This search looked for the thickness of a film with (010) faces that brought the ionisation energy of AlGaSbAs (Cm) to 4.87 eV, with a tolerance of 0.02 eV, using PBE in Quantum ESPRESSO 7.5. Runs were possible only at the following settings: 4.2, 6.3, 8.4 and 10.5 Å.

A first calculation was made at 4.2 Å. The result was 5.35 eV. A value that was too high came from the first run, which had used the setting at the end of the range. The search therefore continued with 8.4 Å on the only side left, and this run gave 4.94 eV. The direction was right but the distance too short, so 10.5 Å was tried next and gave 4.86 eV. This met the tolerance, and no further runs were needed. In total, three runs were made.